Our task is to locate the strain along [010] under uniaxial stress that brings the volume per atom of MgGeO3 (Cmcm) to 9.50 Å³, within 0.01 Å³, by means of rigid-ion Morse calculations in LAMMPS. Only the settings 0, +0.75, +1.5 and +2.25 % may be used for runs. Intermediate values are not accessible.

Starting at 0 %, we obtain 9.40 Å³. As the value found so far is too low and stretching a crystal usually gives it more volume, the search continues with +0.75 %. The result at this setting is 9.44 Å³.

The last step went in the right direction but not far enough, so we go further, to +2.25 %. This gives 9.54 Å³. From a linear estimate based on the last two runs, the target should be reached at about +1.65 %. The run at +1.5 %, the nearest possible setting, gives 9.49 Å³. This agrees with the target within the tolerance, and the search concludes.